Finding the biaxial strain in the (0001) plane that gives MnFeCo3Ni3 (R-3m) a target in-plane stress

The question is at which biaxial strain in the (0001) plane the in-plane stress of MnFeCo3Ni3 (R-3m) reaches -8.4 GPa, within 0.7 GPa. I answered it with PBEsol calculations in GPAW. My runs are limited to -1.5, -0.75, +0.75 and +1.5 %, with nothing in between.

My first run was at -0.75 %, which gives -3.9 GPa.

So far the value is too high. We know that more stretching needs more tensile stress, so the next setting I tried was -1.5 %. It gave -8.1 GPa. That meets the target within the tolerance, after two runs.